**Finding the biaxial strain in the (0001) plane that gives ZnCdSeS (P3m1) a chosen volume per atom**

The question is which biaxial strain in the (0001) plane brings the volume per atom of ZnCdSeS (P3m1) to 25.56 Å³, within 0.07 Å³. Calculations with SevenNet-0 in SevenNet 0.13.0 answer it. Runs are possible only at -2.4, -1.2, 0, +1.2 and +2.4 %.

Starting at 0 % yields 24.87 Å³. The value so far is too low. It is known that stretching a crystal usually gives it more volume. This points to +1.2 %. The run there gave 25.24 Å³. A straight line through the last two results points to roughly +2.2 %. The next run uses +2.4 %, the nearest setting. It yields 25.60 Å³. The search is done. The setting +2.4 % gives 25.60 Å³, which meets the target.

The runs are collected below. They are listed in the order they were carried out.

\begin{tabular}{lr}
\hline
strain (\%) & volume per atom (Å³) \\
\hline
0 & 24.87 \\
1.2 & 25.24 \\
2.4 & 25.60 \\
\hline
\end{tabular}